For GaInP2 (P3m1), the biaxial strain in the (0001) plane is sought at which the mean nearest-neighbour distance equals 2.398 Å within a tolerance of 0.001 Å. The calculations are done with PBEsol in VASP. The settings for which runs can be made are limited to -1.5, -0.75, 0, +0.75 and +1.5 %. Values between or beyond these cannot be calculated.

The initial calculation at 0 % yields 2.405 Å. With the value too high, the choice of the next setting follows from physics: stretching a crystal usually moves its atoms apart. The run at -1.5 % gives 2.392 Å. The straight line through the two most recent results meets the target at roughly -0.81 %. At -0.75 %, the nearest setting available, the result is 2.398 Å. The result at -0.75 %, 2.398 Å, lies within the tolerance. The search therefore ends after three runs.